### Search among films that contain selenium for a target surface energy

Using r2SCAN in GPAW, we searched among 12 films that contain selenium for one whose surface energy is 0.24 J/m², allowing a deviation of 0.01 J/m², and calculated the candidates one by one.

For each of the candidates, the mean nearest-neighbour distance is available from previous calculations, as shown below.

```
candidate	crystal structure	film	mean nearest-neighbour distance (Å)
Na4SeS(101)	P4/mmm	7.7 Å	2.828
CuGeAsSe(11-20)	R3m	7.9 Å	2.374
SrMgSe2(110)	P4/mmm	8.9 Å	2.812
SnSe(001)	rock salt	12.0 Å	2.711
PbSe(001)	rock salt	15.6 Å	2.948
Cd3Se2S(100)	I-4m2	4.3 Å	2.520
Cd2TeSe(100)	Pmn2_1	4.4 Å	2.626
ZnSe(10-10)	wurtzite	10.5 Å	2.393
LiGaSe2(110)	I-42d	4.2 Å	2.471
NiSe(10-10)	NiAs type	12.7 Å	2.455
MgSe(001)	rock salt	16.3 Å	2.694
HfSe(11-20)	WC type	8.7 Å	2.673
```

Earlier results for films that contain selenium show that those with a larger mean nearest-neighbour distance mostly have a lower surface energy, and this was used to guide the choice of candidates. The first candidate was NiSe(10-10), whose surface energy came out as 0.53 J/m². Since the value lay above the target, the next candidate was Cd2TeSe(100), which has a larger mean nearest-neighbour distance of 2.626 Å, and its calculation returned 0.24 J/m². This is the crystal that was sought, so the search ended here after two runs.